Using LAMMPS with rigid-ion Morse, I searched for the biaxial strain in the (001) plane at which the strain normal to the plane of ZrO2 (P2_1/c) comes to -1.652 %, within 0.200 %. For this check, the available settings are -2, -1, +1 and +2 %, so the answer has to come from one of those.

Starting at -1 % gives 1.107 %.

The value so far is too high. Since a crystal that is stretched in a plane usually gets thinner across it, the next run goes to +2 %, which gives -1.694 %. Close enough to the target of -1.652 %. Done after two runs.